At what pressure does the lattice parameter a of Zn3SnO4 (P3m1) reach 3.256 Å, to within 0.004 Å? We answer this with calculations using PBEsol in VASP. Only the settings 0, 2, 4 and 8 GPa are open to calculation, and no values in between can be tried.

We begin at 0 GPa and obtain 3.278 Å. So far the value is too high. Physics gives a clear hint here: pressure usually shortens the lattice parameters. Following that hint, we move to 4 GPa and obtain 3.232 Å. By a straight-line estimate from the two latest runs, we need about 1.9 GPa. The closest setting is 2 GPa, which gives 3.257 Å. This result lies within the tolerance, which completes the search.